**Required biaxial strain in the (001) plane for a target mean nearest-neighbour distance in LaH2 (fluorite)**

This memo tracks a search on LaH2 (fluorite). The biaxial strain in the (001) plane is varied until the mean nearest-neighbour distance is 2.413 Å within 0.001 Å. All runs use PBEsol in the unnamed code. The calculations cover -1.5, -1, -0.5 and 0 %. No other settings are available.

At -0.5 %, the first calculation gives 2.419 Å.

The value so far is too high. Since stretching a crystal usually moves its atoms apart, the next setting is -1 %. It gives 2.416 Å.

By a straight line through the last two results, the target lies at about -1.50 %. Closest setting: -1.5 %. It gives 2.413 Å.

That meets the target of 2.413 Å within the tolerance. No further runs are needed.

Run log, in chronological order:

```
strain (%)  mean nearest-neighbour distance (Å)
-0.5                                      2.419
-1                                        2.416
-1.5                                      2.413
```